We wish to determine the share of Al replaced by Ga for which LiAlO2 (R-3m) has a lattice parameter a of 2.878 Å, allowing a tolerance of 0.006 Å. Each trial is a calculation with PBEsol, carried out in VASP. Runs may be carried out at 0, 33.3, 66.7 and 100 %, and at no other settings.

At 100 %, the initial run gives 2.917 Å. The first run was made at the extreme setting, and the value obtained is too high. Only settings on one side remain, so 66.7 % is taken next. It gives 2.881 Å. This lies within the tolerance of the target, and the search ends here after two runs.